We are looking for a crystal with a minimum direct gap of 2.6 eV, give or take 0.1 eV, among 14 crystals of three elements. Each candidate is calculated in turn with r2SCAN, using the unnamed plane-wave code. The table below gives the mean nearest-neighbour distance of every candidate, taken from earlier calculations.

| candidate | structure | mean nearest-neighbour distance (Å) |
|---|---|---|
| Cd3Te2Se | P3m1 | 2.746 |
| YAlO3 | cubic perovskite | 1.993 |
| SiGeO4 | P2 | 1.651 |
| ScAlN2 | Pmmn | 2.074 |
| ZnBeSe2 | Pmc2_1 | 2.292 |
| Cs2SnCl6 | Fm-3m | 2.734 |
| Al6GaP7 | R3m | 2.370 |
| Ca3GeS | Imma | 2.774 |
| HfCu2Se3 | C2/m | 2.437 |
| ZrHf3O8 | P4/mmm | 2.192 |
| Ga4In3As7 | R3m | 2.492 |
| LaCuO2 | R-3m | 1.958 |
| LaNbS4 | I4_1/a | 2.406 |
| Cs3As5O9 | P31m | 1.969 |

Among crystals of three elements, a larger mean nearest-neighbour distance has mostly gone with a smaller minimum direct gap in earlier results. The search uses this as a guide.

A first run on LaCuO2 returns a minimum direct gap of 2.8 eV.

Too high. Moving to a larger mean nearest-neighbour distance, we try YAlO3 (1.993 Å), which gives 4.0 eV.

YAlO3 does not follow the rule of thumb: its result is further from the target. Mean nearest-neighbour distance alone is not enough to guide the choice, and we go on. Since that is too high, ZnBeSe2 is run next for its larger mean nearest-neighbour distance (2.292 Å). It gives 3.0 eV.

Linear estimate from the last two results: a mean nearest-neighbour distance of about 2.412 Å. The closest remaining candidate is LaNbS4, at 2.406 Å, which gives 1.6 eV.

On a straight line through the last two results, the target would lie at a mean nearest-neighbour distance of roughly 2.325 Å. Among the remaining candidates Al6GaP7 comes closest, with 2.370 Å. It gives 2.6 eV.

That is the one. Five runs in all.